**Identification of a crystal with a prescribed elastic constant C33 among crystals of space group P-6m2 that contain ruthenium**

Which of 12 crystals of space group P-6m2 that contain ruthenium has an elastic constant C33 of 607 GPa, within 7 GPa, is examined here with PBEsol in VASP, the elastic constant C33 being calculated for one candidate at a time.

Earlier calculations provide the formation energy for each candidate, as summarized below.

```
candidate  formation energy (eV/atom)
RhRu3                         −0.0103
NiIrRu2                        0.0761
NiRu5                          0.0491
NiPtRu2                        0.1584
Pt3Ru5                         0.0101
PtRu5                          0.0080
Pt3Ru3W2                      −0.1940
Ir3Ru3W2                      −0.2832
NiRu3                          0.0688
CuRu5                          0.0909
CuRu3                          0.1180
NiRu2Mo                        0.1276
```

Earlier results indicate that, within crystals of space group P-6m2 that contain ruthenium, the elastic constant C33 mostly falls as the formation energy rises: those with a higher formation energy have a lower elastic constant C33. The search was directed on this basis.

The search is begun with Pt3Ru3W2, giving 632 GPa.

The result lies above the target. Accordingly, RhRu3, whose formation energy of −0.0103 eV/atom is higher, is calculated next and gives 659 GPa.

The value for RhRu3 does not follow the rule of thumb and lies further from the target. Other factors besides the formation energy must therefore play a role, and the search goes on. To lower the result, a crystal with a higher formation energy is selected: NiRu3 (0.0688 eV/atom). Its calculation yields 560 GPa.

From a straight line through the last two points, the target is expected near a formation energy of 0.0312 eV/atom. Among those remaining, NiRu5 (0.0491 eV/atom) is nearest, and its calculation gives 605 GPa.

This crystal is therefore the one that was sought, and the search was concluded after four runs.